The aim is a mean nearest-neighbour distance of 2.780 Å for CsAg2Br3 (Cmcm), within 0.007 Å, and the share of Br replaced by Cl needed for it is determined by calculation (PBEsol, GPAW). Runs are possible at 0, 33.3, 66.7, 83.3 and 100 % and at no other settings.

A first run was made at 100 %, giving 2.692 Å. As the value from the first run, made at the edge of the available settings, was too low, only settings on one side are left to be considered. The run with 66.7 % gives 2.731 Å. A straight line through the last two runs reaches the target at about 25 %. The nearest available setting, 33.3 %, was run next and gave 2.776 Å. The result lies within the tolerance of the target, and no further runs are made. In total, three runs were required.